The target is a minimum direct gap of 3.0 eV, within 0.1 eV, among 10 crystals of four elements. Each candidate's minimum direct gap is calculated in turn with PBEsol in Quantum ESPRESSO. The crystal structures had been relaxed with r2SCAN before these calculations.

Below is the mean atomic mass of each candidate, which is already known.

```
candidate          mean atomic mass (u)
Mg4HfSiO8 (C2/m)                   30.8
AlGa2SbAs2 (Pm)                    73.0
BaCdPF (P4/nmm)                    74.9
LaTa2AlO8 (C2)                     54.6
Cd3HgSe2S2 (Cm)                    95.0
LaYSc2O6 (P-3m1)                   41.4
LaTa2AlS8 (C2)                     65.4
KSn2BiO6 (Fm-3m)                   58.1
ZrTiPb2O6 (Fm-3m)                  64.9
ZrHf2TiO8 (P2)                     52.0
```

For crystals of four elements, earlier results show a smaller minimum direct gap mostly in those with a higher mean atomic mass. The search follows this.

LaTa2AlS8 comes first. The calculation gives 0.9 eV. The result is below the target, so I took LaYSc2O6, with a lower mean atomic mass of 41.4 u. It gives 3.2 eV. The result is above the target, so I took ZrHf2TiO8, with a higher mean atomic mass of 52.0 u. It gives 3.0 eV. That meets the target of 3.0 eV, and the search stops after three runs.